Which of 11 point defects in crystals that contain zinc has a maximum gap near the Fermi level of 2.038 eV, within 0.100 eV? To answer this, r2SCAN calculations in VASP were run for one candidate at a time. Values of distance to the site's neighbours for all candidates were available from earlier calculations and are tabulated below.

| candidate | crystal structure | defect | mean distance to neighbours (Å) |
|---|---|---|---|
| ZnI2O6 | P2_1 | 25% Si | 1.6203 |
| ZnHgS2 | P2 | 8.33% I | 2.9510 |
| MgZnO2 | P3m1 | Ni-doped, cell of 36 atoms | 1.9753 |
| ZnGeAs2 | I-42d | 12.5% Cu | 2.3646 |
| Zn2TeSe | P-4m2 | Sb-doped, cell of 32 atoms | 2.5831 |
| ZnS | zinc blende | O-doped, cell of 32 atoms | 2.0460 |
| ZnN2O6 | Pa-3 | As-doped, cell of 36 atoms | 1.6408 |
| Zn2Cd4Se3S3 | P3m1 | P-doped, cell of 36 atoms | 2.4897 |
| Zn4Si3GeN8 | P1 | O-doped, cell of 32 atoms | 1.7335 |
| Mg5ZnO6 | C2/m | 10% Cu | 2.1238 |
| Zn5CdS6 | P3m1 | P-doped, cell of 36 atoms | 2.3548 |

Earlier data on point defects in crystals that contain zinc linked a larger distance to the site's neighbours with a smaller maximum gap near the Fermi level in most cases. This relation, limited to point defects in crystals that contain zinc, directed the search.

The first candidate was ZnHgS2 with 8.33% I, with a calculated maximum gap near the Fermi level of 0.225 eV. Below target, so the search moved to a smaller distance to the site's neighbours: Mg5ZnO6 with 10% Cu (2.1238 Å) gave 1.970 eV. This was the crystal sought, and the search for 2.038 eV ended after two runs.